In this exercise, the strain along [110] under uniaxial stress is varied until the mean nearest-neighbour distance of La2In8Ir (P4/mmm) lies within 0.0007 Å of 3.0691 Å. The mean nearest-neighbour distance is calculated with PET-MAD-S 1.6 in UPET. The settings that can be run are -2, -1, 0, +1 and +2 %, and nothing in between.

The search begins at -1 %, which gives 3.0581 Å.

So far the result is too low, and it is known that stretching a crystal usually moves its atoms apart. The search therefore continues with 0 % and obtains 3.0675 Å.

That moved in the right direction, though not far enough. Going further, to +1 %, gives 3.0692 Å.

That is close enough to 3.0691 Å to lie within the tolerance, so the search stops after three runs.